The aim is to find the strain along [0001] under uniaxial stress at which Ta2W4Mo (R-3m) has a uniaxial stress of −3.4 GPa (tolerance 0.6 GPa). Calculations were run with r2SCAN in VASP. The available settings are limited to -2.4, -1.2, +1.2 and +2.4 %.

Run 1 is at −2.4 % and gives −7.1 GPa. It is known that more stretching needs more tensile stress. As the value at this point was too low, +1.2 % was chosen next and returned 2.7 GPa. A straight line through the last two runs reaches the target at about −1.0 %. The nearest available setting is −1.2 %, which gives −3.1 GPa. The value is accepted, being within the tolerance, and the search ends.